At which pressure does the volume per atom of GeSiC2 (P-6m2) reach 15.060 Å³, within 0.100 Å³? I answer this with rev-vdW-DF2 calculations in Quantum ESPRESSO 7.5. The settings I can compute are limited to 0, 2, 4, 6 and 8 GPa.

My first run is at 4 GPa. It gives 13.588 Å³. So far the result is too low. Because pressure lowers the volume per atom, the next run used 0 GPa. It gives 15.056 Å³. That is within the tolerance, so the search ends here.